## Searching among crystals that contain zinc for a target effective electron mass

To find a crystal with an effective electron mass of 0.443 mₑ, within 0.010 mₑ, among 12 crystals that contain zinc, the candidates are calculated successively with PBEsol in VASP.

The table below lists the minimum direct gap of each candidate, taken from earlier calculations.

| candidate | structure | minimum direct gap (eV) |
|---|---|---|
| Zn3PbTe2Se2 | Cm | 1.23 |
| Li4MgZnSiGeO8 | Pm | 3.80 |
| MgZn4O5 | Cm | 1.03 |
| ZnCd2Hg2S5 | Imm2 | 0.41 |
| MgZnCd2Se4 | R3m | 0.89 |
| Zn5Te2S3 | C2 | 1.48 |
| YZnGaO4 | R3m | 2.45 |
| MgZn7O8 | Amm2 | 0.85 |
| MgZn3Se4 | R3m | 1.38 |
| Zn3Cd2Te4Se | R3m | 0.52 |
| Mg7ZnSe8 | Cmmm | 1.20 |
| ZnCd7Te8 | P3m1 | 0.65 |

Earlier results for crystals that contain zinc show that those with a larger minimum direct gap mostly have a larger effective electron mass, and this guides the choice of candidates.

For ZnCd2Hg2S5, the first candidate, the calculation yields 0.060 mₑ. Since the value falls short of the target, the next candidate should have a larger minimum direct gap. The choice falls on Li4MgZnSiGeO8 (3.80 eV), which gives 0.444 mₑ. This crystal thus satisfies the criterion, and the search ends here.